For SiC (R3m), the strain along [0001] under uniaxial stress that gives a uniaxial stress of -10.4 GPa within 1.0 GPa is determined with Tersoff, using LAMMPS. The available settings are limited to -2, -1, +1 and +2 %.

At +1 %, a value of 5.2 GPa is obtained in the first run. The value obtained so far is too high. Since more stretching needs more tensile stress, -1 % was run next, and -5.4 GPa was obtained. By linear estimate, the target should be reached at about -1.9 %. The next run is therefore made at -2 %, which gives -10.9 GPa. The tolerance is met, and the search is concluded after three runs.